We look for the pressure that gives Co2PtMo (I4/mmm) a maximum atomic spin moment of 0.738 μB, to within 0.009 μB, using PBEsol in VASP. The setup allows runs at 0, 2.5, 5, 7.5 and 10 GPa and at no other settings.

Starting point 0 GPa. Result: 0.907 μB. At the extreme setting tried first, the value is too high, so only one direction is open. The next run takes 2.5 GPa and returns 0.862 μB.

From the last two runs a straight line gives roughly 9.4 GPa. We take 10 GPa as the nearest setting. Result: 0.734 μB. This meets the target of 0.738 μB, so no further runs are needed.